Which of the crystals that contain nitrogen has the wanted effective hole mass

We search 12 crystals that contain nitrogen for one whose effective hole mass equals 0.510 mₑ within 0.040 mₑ. Each candidate in turn gets a calculation with mBJ in VASP. Before these calculations, the crystal structures were relaxed with r2SCAN.

Earlier calculations provide the following values of the minimum direct gap for the candidates.

| candidate | structure | minimum direct gap (eV) |
|---|---|---|
| Sc2AlN3 | C2/m | 1.46 |
| HfSi5N8 | R-3m | 3.15 |
| Sc2Al3B3N8 | Pm | 3.15 |
| YScAl4N6 | Cm | 3.72 |
| Ga2InN3 | R3 | 1.96 |
| Al2GaB3N6 | P3m1 | 4.60 |
| CaMgNF | I-4m2 | 2.82 |
| YIn4N5 | I4/m | 1.85 |
| AlGaIn3N5 | R3m | 1.22 |
| Y2AlIn3N6 | Cm | 1.58 |
| Sr6BiAsN2 | Fm-3m | 1.01 |
| Ti5SiN8 | F-43m | 1.14 |

The choice follows a trend from earlier results for crystals that contain nitrogen: those with a larger minimum direct gap mostly have a larger effective hole mass. We begin with YScAl4N6 and obtain 1.540 mₑ. Too high, so we pick a crystal with a smaller minimum direct gap, namely Sr6BiAsN2 at 1.01 eV. It yields 0.321 mₑ. From a straight line through the last two results, the target corresponds to a minimum direct gap of about 1.43 eV. Of the crystals left, Sc2AlN3 (1.46 eV) fits best and returns 0.393 mₑ. A linear estimate gives a minimum direct gap of about 2.19 eV. Ga2InN3 comes nearest among the remaining candidates, with 1.96 eV, and its result is 0.536 mₑ. This crystal is therefore the one the search looks for.